Calculations with LDA in Quantum ESPRESSO determine the biaxial strain in the (001) plane at which the density of states near the Fermi level of ZrHfNi2Si4 (Pm) comes to 0.284 states/eV per atom, within 0.006 states/eV per atom. Settings other than -3, -1.5, 0, +1.5 and +3 % are not available.

At 0 %, the first result is 0.273 states/eV per atom. Since the result is too low and the direction is not yet known, a second run at +3 % follows, giving 0.340 states/eV per atom. The results at 0 % and +3 % bracket the target. A run at +1.5 %, between them, gives 0.304 states/eV per atom. No setting meets the tolerance. The target 0.284 states/eV per atom lies between the results for 0 % and +1.5 %, but neither is close enough. The nearest is 0 %, with 0.273 states/eV per atom. Linear interpolation reaches the target at about +0.5 %.